Among 8 crystals that contain nickel, we calculate the minimum direct gap of one candidate at a time with LAK in VASP 6.6.1, looking for one within 0.1 eV of 1.5 eV. These calculations start from structures that had already been relaxed with another method, PBEsol.

Here is the known mean atomic mass for each candidate:

```
candidate              mean atomic mass (u)
NiCO3 (R-3c)                           23.7
Rb2Ni3S4 (Fmmm)                        52.8
ZrNiSn (half-Heusler)                  89.5
Cs4NiPdSb4 (C2/m)                     118.4
Cs4NiPdBi4 (C2/m)                     153.3
Cs4NiPdAs4 (C2/m)                      99.6
Y2Ni2BiSb (R3m)                       104.3
NiF2 (rutile)                          32.2
```

Past results for crystals that contain nickel point the way, since a higher mean atomic mass in these crystals has mostly come with a smaller minimum direct gap. The search begins with Y2Ni2BiSb, giving 1.3 eV. That falls short of the target, which points to a lower mean atomic mass. The choice is Cs4NiPdAs4, with a mean atomic mass of 99.6 u, and it comes out at 0.9 eV. Contrary to the rule of thumb, Cs4NiPdAs4 takes us further from the target. The mean atomic mass is clearly not the whole story, but the search continues. Since the value falls short, we look for a lower mean atomic mass and choose ZrNiSn, with 89.5 u. Its result is 1.3 eV. The value lies below the target. A crystal with a lower mean atomic mass should help, so Rb2Ni3S4 (52.8 u) is next, giving 1.4 eV. That matches the target of 1.5 eV, so this crystal is the one the search was after.